Using rev-vdW-DF2 in Quantum ESPRESSO, we look for the pressure that brings the volume per atom of AlB2P3 (Cmcm) to 13.271 Å³, with a tolerance of 0.200 Å³. The available settings are limited to 0, 2, 4 and 8 GPa.

The first calculation is done at 0 GPa. It comes out at 17.585 Å³. Our current value is too high, and pressure lowers the volume per atom. The search therefore moves to 2 GPa, which gives 16.291 Å³. The last two runs, joined by a straight line, put the target at roughly 6.7 GPa. At 8 GPa, the closest setting to that, the result is 12.999 Å³. The target lies between the results at 2 GPa and 8 GPa, so we try 4 GPa, which lies between them. It gives 13.403 Å³. The result falls within the tolerance, so the search is finished after four runs. To hit 13.271 Å³ exactly, interpolation between the runs suggests a setting of about 5.31 GPa.